### Which of the crystals that contain scandium has the wanted transverse speed of sound

We look among 8 crystals that contain scandium for one with a transverse speed of sound of 2.46 km/s, within 0.09 km/s. Each candidate is calculated separately with PET-MAD-S 1.6 in UPET. The table below lists the mean nearest-neighbour distance for each candidate, taken from earlier calculations.

```
candidate              mean nearest-neighbour distance (Å)
Sc2CuAg (P4mm)                                      2.7980
CuScO2 (R-3m)                                       1.8961
Sc3Ga2InN6 (P2/m)                                   2.1944
YSc2As3 (P4/mmm)                                    2.7602
ScTi2N3 (Immm)                                      2.1295
NaSc2AgTe3Se (P4/mmm)                               2.9194
Sc2Cu3Ru3C2 (Pmmm)                                  2.1410
Sc8Te3Se5 (Imm2)                                    2.7523
```

For crystals that contain scandium, earlier results suggest a simple rule: a larger mean nearest-neighbour distance usually means a lower transverse speed of sound. We let this rule steer the search.

The first calculation, for ScTi2N3, gives 5.70 km/s. The value exceeds the target. Next is NaSc2AgTe3Se, with a larger mean nearest-neighbour distance, namely 2.9194 Å. The calculation gives 2.27 km/s. Fitting a straight line to the last two results points to a mean nearest-neighbour distance of about 2.8756 Å. The nearest candidate left is Sc2CuAg with 2.7980 Å, and we find 2.43 km/s. That makes it the crystal we set out to find.